Among 11 films that contain sodium, we seek one whose ionisation energy equals 5.77 eV within 0.10 eV. The ionisation energy is computed with PBEsol in VASP 6.6.1, for a single candidate per run. We took the crystal structures from an earlier relaxation with PBE. Previous calculations provide the band gap of all candidates, and we summarise them in the table that follows.

```
candidate          crystal structure                    film  band gap (eV)
NaAlO2(010)                   Pna2_1                   7.1 Å          2.943
Na2LiGaAs2(110)                 Cmce                  13.9 Å          0.677
Na3AsS4(001)                 P-42_1c                   7.2 Å          2.149
NaSrP(10-10)                   P-62m                  20.0 Å          0.612
NaS(10-10)                     P-62m                   4.4 Å          1.042
Na5La3Lu2O10(110)                  –  8 Å, Lu at the surface          2.103
Na2LaLuS4(010)                  C2/m                  10.1 Å          2.052
Na2S(010)                       Pnma                   8.6 Å          1.882
Na3HF2(100)                     C2/m                   5.0 Å          3.216
NaMgAs(001)                   P4/nmm                   7.2 Å          1.046
RbNaICl(110)                    P4mm                   9.7 Å          3.829
```

To guide the choice, we rely on a trend seen in earlier results for films that contain sodium: where the band gap is larger, the ionisation energy is mostly higher as well.

Run 1: Na2LaLuS4(010), which gives 4.74 eV. Too low. The next candidate should have a larger band gap, so we take NaAlO2(010), whose band gap is 2.943 eV. Result: 5.73 eV. The search is complete: this is the crystal we were after, found after two runs.